**Which biaxial strain in the (110) plane brings the volume per atom of ZrHfAs3Se (P4mm) to its target value**

The question for this part of the work was at what biaxial strain in the (110) plane the volume per atom of ZrHfAs3Se (P4mm) comes to 20.41 Å³, within 0.04 Å³. We answered it with PET-OMat-S calculations in UPET. Only the settings 0, +1, +2 and +3 % were available for runs, and no values between them have been computed.

A first run at 0 % yielded 19.50 Å³. Since stretching a crystal usually gives it more volume, and the value found so far was too low, the search shifted to +2 %, where the result was 20.08 Å³. From a linear estimate based on the last two runs we expected the target at about +3.1 %, so we ran at +3 %, the closest setting available, and obtained 20.38 Å³. That is close enough to the target of 20.41 Å³, and no further runs were needed.

The runs discussed in this report are summarised below, arranged in the order in which they were performed.

| strain (%) | volume per atom (Å³) |
|---|---|
| 0 | 19.50 |
| 2 | 20.08 |
| 3 | 20.38 |